The aim is to find the strain along [001] under uniaxial stress at which the band gap of ScInN2 (Pmn2_1) reaches 1.807 eV, within 0.005 eV. Calculations with r2SCAN+D3(BJ) in the unnamed code are used to answer this. Calculations are available only at 0, +0.8, +1.6 and +2.4 %, so the question can be answered only for these settings.

The first run, at +0.8 %, gives 1.874 eV.
Too high a value after one run leaves the direction open, so 0 % is tried next and gives 1.906 eV.
From a straight line through the latest two points, the target is expected at about +2.48 %. The next run therefore uses +2.4 %, the closest available setting, and yields 1.810 eV.
Since the target of 1.807 eV is met within the tolerance, the search stops here.

A complete record of the runs, in the order they were made, is given below.

| strain (%) | band gap (eV) |
|---|---|
| 0.8 | 1.874 |
| 0 | 1.906 |
| 2.4 | 1.810 |